How the thickness of a film with (0001) faces controls the mean nearest-neighbour distance of MnNiO3 (R-3)

In this exercise we ask at which thickness of a film with (0001) faces the mean nearest-neighbour distance of MnNiO3 (R-3) reaches 1.9184 Å, within 0.0020 Å. We answer the question with PET-OMat-S calculations in UPET. Only 4.6, 9.1, 13.7 and 18.2 Å are available as settings for the runs, and any answer must be chosen from among them.

A first run at 18.2 Å gives a value of 1.9303 Å.

Since the first run already sat at an end of the range and came out too high, the search can only move the other way. 9.1 Å gives 1.9171 Å. That is close enough to the target of 1.9184 Å, and the search stops after two runs.